At which pressure does the mean nearest-neighbour distance of Si5Ge4Sn3C4 (P3m1) come to 2.134 Å, within 0.002 Å? We answer this with PET-OMAD-S calculations in UPET 0.3.1. Calculations are only available at the following settings: 0, 2.5, 5, 7.5 and 10 GPa.

The first run, at 0 GPa, gives 2.162 Å. So far the result is too high. We know that pressure usually brings the atoms closer together, and that points the search toward 5 GPa. The run with 5 GPa gave 2.135 Å. This meets the target of 2.134 Å within the tolerance, so no further runs are needed.